Here I determine the pressure at which Ta3VS10 (P4mm) reaches a volume per atom of 31.5 Å³, within 0.1 Å³, by calculation with SevenNet-0 in SevenNet. I can only carry out calculations at 0, 1, 2, 3 and 4 GPa and at no other setting.

I start at 4 GPa, which gives 30.9 Å³.

The result is too low. I know that pressure lowers the volume per atom, so the next setting is 3 GPa. It gives 31.5 Å³. This is within the tolerance, so the search ends here after two runs.